## Biaxial strain in the (0001) plane needed for a chosen minimum direct gap in AlAs (wurtzite)

The minimum direct gap of AlAs (wurtzite) should come to 2.141 eV, give or take 0.050 eV. We vary the biaxial strain in the (0001) plane and compute the minimum direct gap with G0W0@PBE in VASP. The structures were relaxed beforehand with PBE. We can only run the calculations at 0, +1, +2 and +3 %.

Starting at 0 % yields 2.453 eV.

The first run used an end setting and gave a value that was too high. Only settings on one side remain. The next is +2 %, which gives 2.018 eV.

A straight line through the last two points gives about +1.4 %. The nearest available setting is +1 %. It yields 2.280 eV.

Between +1 % and +2 % there is no further setting to try. Their results enclose the target of 2.141 eV, yet neither meets the tolerance. The best is +2 %, at 2.018 eV. A linear estimate puts the target at about +1.5 %.

Below is the full list of runs, in the order they were made.

\begin{tabular}{lr}
\hline
strain (\%) & minimum direct gap (eV) \\
\hline
0 & 2.453 \\
2 & 2.018 \\
1 & 2.280 \\
\hline
\end{tabular}